Selection by net spin moment per atom within a set of crystals that contain cobalt

Among 12 crystals that contain cobalt, the crystal with a net spin moment per atom of 2.23 μB, within 0.05 μB, was searched for by calculating candidates individually with PBEsol in GPAW 26.7.0.

The volume per atom of each candidate, as obtained in earlier calculations, appears in the table below.

| candidate | volume per atom (Å³) |
|---|---|
| MnCo5NiPt (Immm) | 11.326 |
| Co7Au2Sn3 (P3m1) | 14.197 |
| Mn2CoNiGe2 (P-6m2) | 11.916 |
| CoPdGe (P4/nmm) | 13.286 |
| Zr3Co3SiGe2 (P-6) | 14.808 |
| Fe7Co (Im-3m) | 11.041 |
| Y2CoAg (P4/mmm) | 20.410 |
| MnCoNiGe (F-43m) | 11.578 |
| FeCoNiPd (P2/m) | 11.896 |
| TiAlCoRh (Pmmm) | 13.079 |
| CoAg3 (Cu3Au type) | 15.292 |
| Fe2CoO4 (spinel) | 9.303 |

The selection relied on a trend seen in earlier results for crystals that contain cobalt, in which a larger volume per atom usually accompanies a smaller net spin moment per atom. The initial candidate was Zr3Co3SiGe2, whose net spin moment per atom came out at 0.06 μB. Since the value was too low, Fe7Co was calculated next, its volume per atom of 11.041 Å³ being smaller. The result was 2.21 μB. As the value lies within the tolerance, this is the crystal sought, found after two runs.